This study seeks the biaxial strain in the (001) plane that brings the density of Ge (diamond) to 5.105 g/cm³, within 0.010 g/cm³, by means of SevenNet-l3i5 calculations with SevenNet 0.13.0. Runs could be performed exclusively at -2.4, -1.2, 0, +1.2 and +2.4 %, and no intermediate settings were considered.

At 0 %, the first result is 5.076 g/cm³.

The current value is too low. As stretching a crystal usually lowers its density, the appropriate next setting is -2.4 %, for which the calculation returned 5.206 g/cm³.

As the target falls between the values at -2.4 % and 0 %, the next calculation is performed at -1.2 %, returning 5.141 g/cm³.

With the target of 5.105 g/cm³ falling between the results for -1.2 % and 0 %, and no further setting available between them, the search ends without a result inside the tolerance. The nearest value, 5.076 g/cm³, is obtained for 0 %. By linear interpolation, the target would correspond to approximately -0.5 %.

The following table summarises all runs in the order in which they were performed.

```
strain (%)  density (g/cm³)
0                     5.076
-2.4                  5.206
-1.2                  5.141
```